At which strain along [010] under uniaxial stress does the volume per atom of PdPt5SiGe2 (Amm2) come to 15.173 Å³, within 0.006 Å³? This is determined below with r2SCAN in VASP. The settings considered here are restricted to -1.5, 0, +1.5 and +3 %.

The search is begun at 0 %, where 15.084 Å³ is found. It is known that stretching a crystal usually gives it more volume. With the current value too low, the calculation was therefore repeated at +3 %, which yielded 15.172 Å³. The target is thus reached within the tolerance, and the search was completed after two runs.